## Finding the pressure that gives AgCl (rock salt) the right change in volume per atom

The question is which pressure gives AgCl (rock salt) a change in volume per atom of -1.9 %, within a tolerance of 0.1 %. Each step is a calculation with PET-OMat-S+D3(BJ), carried out in UPET 0.3.1. Because runs can only be performed at 0.5, 1, 1.5 and 2 GPa, the question comes down to choosing among these settings.

A first calculation at 2 GPa yields -3.7 %. Since the opening run was already at an extreme setting and fell short, the search could only move in one direction from there. It turned next to 1 GPa, which yields -2.0 %. This is within the tolerance of the target value, so no further runs are needed.